The question here is which of 12 crystals that contain nickel has a density of states near the Fermi level of 1.10 states/eV per atom, within 0.03 states/eV per atom. The density of states near the Fermi level is calculated with rev-vdW-DF2 in Quantum ESPRESSO, one candidate at a time.

Earlier calculations give the volume per atom for every candidate, as follows:

| candidate | volume per atom (Å³) |
|---|---|
| ZnNiN2Cl2 (Amm2) | 15.2 |
| MgNiN2Cl2 (Amm2) | 15.7 |
| NiSe (R3m) | 15.8 |
| Ni2SeS (P4mm) | 17.0 |
| NiSe (NiAs type) | 15.2 |
| CrNi2Se4 (P-42m) | 21.2 |
| InNiSi (I4mm) | 16.2 |
| NiSe (zinc blende) | 18.6 |
| NiPb2N2 (I4/mmm) | 17.4 |
| GaNi (CsCl type) | 12.1 |
| NiBN2 (P-6m2) | 11.2 |
| NiPtS2 (R3m) | 16.2 |

Earlier results for crystals that contain nickel show that those with a larger volume per atom mostly have a higher density of states near the Fermi level, so I used that to guide the choice.

The first calculation, for NiSe (NiAs type), gave 0.64 states/eV per atom.

That is too low, so the next candidate has a larger volume per atom: NiSe (zinc blende), with 18.6 Å³. It gave 1.01 states/eV per atom.

The result lies below the target. The next candidate was CrNi2Se4, with a larger volume per atom of 21.2 Å³, and it gave 1.09 states/eV per atom.

Since that is close enough to 1.10 states/eV per atom, this crystal is the one the search was meant to find, and the search ends after three runs.